Which of 13 crystals of space group P2/m that contain platinum reaches a volume per atom of 13.98 Å³, to within 0.20 Å³? Candidates are calculated in turn with MACE-MPA-0 in MACE 0.3.16.

For all candidates, the mean atomic mass is available beforehand:

| candidate | mean atomic mass (u) |
|---|---|
| FeNiPdPt | 104.0 |
| Fe5Co2NiPt2 | 84.6 |
| AgAu2Pt | 174.2 |
| MnFePd3Pt3 | 126.9 |
| Fe2Ni2PdPt | 88.4 |
| Ta12AlAgPt2 | 168.5 |
| AlAgPt2W12 | 170.7 |
| Fe2CoPt | 91.4 |
| MnFe3NiPt3 | 108.3 |
| PtIr3 | 192.9 |
| Fe2NiPt3 | 125.9 |
| Al8CoNi4Pt | 50.3 |
| Ag3Pt | 129.7 |

Earlier results show a trend among crystals of space group P2/m that contain platinum: the mean atomic mass and the volume per atom mostly rise together, so a higher mean atomic mass points to a larger volume per atom. The candidates are chosen accordingly.

First, AgAu2Pt is calculated, giving a volume per atom of 17.27 Å³.

The next candidate, Fe2Ni2PdPt, has a lower mean atomic mass of 88.4 u, chosen because the last result was too high. Its result is 13.18 Å³.

A straight line through the last two results puts the target at a mean atomic mass of about 105.2 u. Of the remaining candidates, FeNiPdPt comes nearest with 104.0 u and gives 13.87 Å³.

This crystal is the one sought, which ends the search after three runs.